Objective: one of 11 crystals of space group P4/mmm with a refractive index of 1.56, to within 0.03. Method: PBE in Quantum ESPRESSO 7.5, one candidate per run. Earlier calculations give the band gap of each candidate:

```
candidate	band gap (eV)
LiMg6GaO8	2.47
CsRbH2	2.18
Na2BrCl	4.44
BaCdF4	3.78
Li2BrCl	5.46
K2BrCl	4.62
Li5CuSO2	2.39
YBi2ClO4	1.44
SrCaF4	6.80
Ba3ZrSn2O9	1.21
Li2ICl	4.62
```

Candidates are ordered using a trend found earlier for crystals of space group P4/mmm, in which a larger band gap mostly goes with a lower refractive index. The first candidate, BaCdF4, gives a refractive index of 1.61. Since the result is too high, the next candidate has a larger band gap. Na2BrCl, with 4.44 eV, gives 1.63. The value for Na2BrCl does not follow the expected dependence on band gap. The search proceeds with the remaining candidates. The next candidate, K2BrCl, has a larger band gap of 4.62 eV, chosen because the last result was too high. Its result is 1.55. With this result, the crystal matching the target of 1.56 is found.